Search over biaxial strain in the (0001) plane for a chosen volume per atom of SrCaMg4 (P6_3mc)

The aim was to find the biaxial strain in the (0001) plane at which the volume per atom of SrCaMg4 (P6_3mc) reached 28.712 Å³, within 0.100 Å³. This was determined by calculations with PET-OMat-S in UPET. The runs were restricted to the following settings: -4.5, -3, -1.5 and 0 %.

The first run, at 0 %, gave 29.690 Å³. The value so far was too high. Since stretching a crystal usually gives it more volume, the next run used −3 %, which gave 28.384 Å³. The results at −3 % and 0 % fell on either side of the target, so −1.5 %, between them, was chosen next. The result was 29.018 Å³. Neither −3 % nor −1.5 % gave a result within the tolerance, although the two settings were neighbours and their results enclosed the target of 28.712 Å³. Of the two, −1.5 % was closer, with 29.018 Å³. The target would have been reached at about −2.2 % on a straight line between them.